Calculations with GFN1-xTB in tblite, made for one candidate at a time, are used to identify which of 14 crystals that contain germanium has a Young's modulus of 133.74 GPa, within 5.00 GPa. For each candidate, the volume per atom is known from earlier calculations and is given here.

```json
[
  {"candidate": "Ge11Pb", "structure": "P3m1", "volume per atom (Å³)": 25.552},
  {"candidate": "SiGe", "structure": "Pmna", "volume per atom (Å³)": 23.052},
  {"candidate": "Si8GeSn6C", "structure": "Amm2", "volume per atom (Å³)": 23.301},
  {"candidate": "Si5GeSn2", "structure": "Amm2", "volume per atom (Å³)": 24.502},
  {"candidate": "Ge6SnPb", "structure": "Pm", "volume per atom (Å³)": 27.175},
  {"candidate": "Si5GeSnC3", "structure": "Cm", "volume per atom (Å³)": 15.558},
  {"candidate": "Si5GeN8", "structure": "R-3m", "volume per atom (Å³)": 9.202},
  {"candidate": "Si2GeSn5", "structure": "Cm", "volume per atom (Å³)": 29.117},
  {"candidate": "Ge4Sn", "structure": "I-4m2", "volume per atom (Å³)": 25.806},
  {"candidate": "Si3Ge", "structure": "Fmm2", "volume per atom (Å³)": 23.700},
  {"candidate": "Si9Ge5", "structure": "Cm", "volume per atom (Å³)": 22.810},
  {"candidate": "Si5Ge3Sn2", "structure": "Cm", "volume per atom (Å³)": 24.203},
  {"candidate": "Ge5Sn7", "structure": "Pmm2", "volume per atom (Å³)": 29.222},
  {"candidate": "Ge7C5", "structure": "R3", "volume per atom (Å³)": 14.512}
]
```

Guided by earlier results for crystals that contain germanium, in which a larger volume per atom mostly came with a lower Young's modulus, the search picks its candidates accordingly. The first candidate is Si5GeSn2, with a calculated Young's modulus of 81.12 GPa. Since the result falls short of the target, the next candidate is Si9Ge5, with a smaller volume per atom of 22.810 Å³. Its result is 106.17 GPa. Too low a result leads to Si5GeSnC3, a candidate with a smaller volume per atom (15.558 Å³). The calculation gives 135.36 GPa. With this value inside the tolerance, the search is complete after three runs.